Which of 11 crystals that contain silicon has a band gap of 2.421 eV, within 0.200 eV? We calculate the band gap with MS2 in VASP 6.6.1, one candidate at a time. All calculations start from structures previously relaxed with PBEsol.

The following table lists the candidates together with their known mean atomic mass.

| candidate | mean atomic mass (u) |
|---|---|
| HfTiSi2O8 (I-4m2) | 34 |
| Ge2SiN4 (P2_1/m) | 33 |
| La4FeRu3Si4 (I-42m) | 86 |
| Si2CO6 (C2) | 18 |
| VCo3Si8 (Cmmm) | 38 |
| HfSi3C4 (P-4m2) | 39 |
| GeSiC2 (R3m) | 31 |
| SnSiO4 (P321) | 35 |
| BaScSiH (P-6m2) | 53 |
| Si2GeN4 (Pm) | 26 |
| Hf3Co3SiGe2 (P-62m) | 98 |

For crystals that contain silicon, earlier results suggest that the band gap is mostly smaller where the mean atomic mass is higher. We use this as a guide.

Starting with Ge2SiN4, we obtain 3.062 eV. Since the result is above the target, the next candidate should have a higher mean atomic mass. We choose VCo3Si8 (38 u), which gives 0.000 eV. A linear estimate from the last two results places the target near a mean atomic mass of 34 u. The nearest remaining candidate is HfTiSi2O8 (34 u), which yields 3.029 eV. The result is too high. Going to a higher mean atomic mass leads us to SnSiO4 (mean atomic mass 35 u), with a result of 2.541 eV. This crystal therefore meets the target of 2.421 eV, and the search is complete.